**Search among crystals that contain yttrium for a given effective hole mass**

This search covers 12 crystals that contain yttrium. The target effective hole mass is 0.8 mₑ, within 0.1 mₑ. Candidates are calculated one after the other with PBE in the unnamed code. Table: minimum direct gap for each candidate, from earlier calculations.

| candidate | minimum direct gap (eV) |
|---|---|
| Y2Sc3Al2InN8 (Pmm2) | 0.74 |
| YAlInN3 (P3m1) | 1.86 |
| Y2ScAlN4 (R-3m) | 1.31 |
| YSc4GaN6 (C2) | 1.34 |
| YGa5N6 (P3m1) | 1.52 |
| YGaO3 (R3c) | 3.56 |
| YTaO4 (P2_1) | 3.44 |
| YGaIn2N4 (Cm) | 0.56 |
| YSc4InN6 (C2) | 1.47 |
| YGaN2 (P-4m2) | 1.66 |
| YScAlN3 (P3m1) | 1.53 |
| LuYAl2O6 (P4/mmm) | 3.62 |

For crystals that contain yttrium, earlier results link minimum direct gap and effective hole mass. A larger minimum direct gap mostly comes with a larger effective hole mass. The choice below follows this.

1. Start with Y2Sc3Al2InN8. The run gives 0.4 mₑ.
2. Too low. So the next candidate has a larger minimum direct gap. This is Y2ScAlN4, at 1.31 eV. Result: 0.4 mₑ.
3. The result is too low. Next is a crystal with a larger minimum direct gap: YAlInN3, with 1.86 eV. It gives 0.7 mₑ.

This is the crystal we were looking for. No further candidate is needed.